## Selecting one of the crystals of space group Pmn2_1 by its formation energy

I want to find which of the 11 crystals of space group Pmn2_1 reaches a formation energy of −0.8535 eV/atom, within 0.0300 eV/atom. To answer this I calculate one candidate at a time with PBE+D3(BJ) in GPAW. Earlier calculations give the mean nearest-neighbour distance for each candidate, as follows.

\begin{tabular}{lr}
\hline
candidate & mean nearest-neighbour distance (Å) \\
\hline
VBiTe4 & 2.751 \\
NbBiTe4 & 2.820 \\
SnO & 2.142 \\
TaBiTe4 & 2.823 \\
W2SeS3 & 2.427 \\
Mo2SeS3 & 2.419 \\
NbBiTe3Se & 2.753 \\
ScNbTe2Se2 & 2.675 \\
HfMoTe4 & 2.767 \\
NaSbTeSe & 2.771 \\
WSe2 & 2.546 \\
\hline
\end{tabular}

Earlier results for crystals of space group Pmn2_1 show that those with a larger mean nearest-neighbour distance mostly have a higher formation energy. I used this to guide the choice.

The first calculation, for NbBiTe3Se, gives a formation energy of −0.2461 eV/atom.

Since the result is above the target, I picked a crystal with a smaller mean nearest-neighbour distance: W2SeS3, at 2.427 Å. It gives −0.8609 eV/atom.

I stopped after two runs, since W2SeS3 gives −0.8609 eV/atom and so meets the target.